Searching among crystals of space group P4mm for a given maximum atomic spin moment

The search concerns 11 crystals of space group P4mm, and the goal is a maximum atomic spin moment of 0.5 μB, within 0.1 μB. With PBE in SIESTA, the candidates are calculated one at a time.

The table that follows lists the mean nearest-neighbour distance of each candidate, taken from earlier calculations.

| candidate | mean nearest-neighbour distance (Å) |
|---|---|
| MnFeNi3Pd3 | 2.58 |
| FeCu3Sb2 | 2.63 |
| MnCu3Sb2 | 2.67 |
| HfNbCr2N2 | 2.10 |
| CrFeNiPt | 2.55 |
| MnZnAlCu | 2.58 |
| SrCaCr2Bi4 | 3.14 |
| CoNiCu2 | 2.48 |
| Fe3CoPt | 2.53 |
| TaFeNiPt | 2.61 |
| Al3CoNiIr | 2.52 |

Previous results for crystals of space group P4mm indicate that a larger mean nearest-neighbour distance mostly comes with a larger maximum atomic spin moment. Candidates are chosen with this in mind.

The search starts with TaFeNiPt. Its maximum atomic spin moment is 2.9 μB. Above the target as it is, this result calls for a crystal with a smaller mean nearest-neighbour distance. The choice falls on HfNbCr2N2, with 2.10 Å, which gives 0.0 μB. The result lies below the target. The next candidate therefore has a larger mean nearest-neighbour distance, namely Al3CoNiIr at 2.52 Å, and gives 0.5 μB. Since this falls within the tolerance, the search is complete and this crystal is the answer.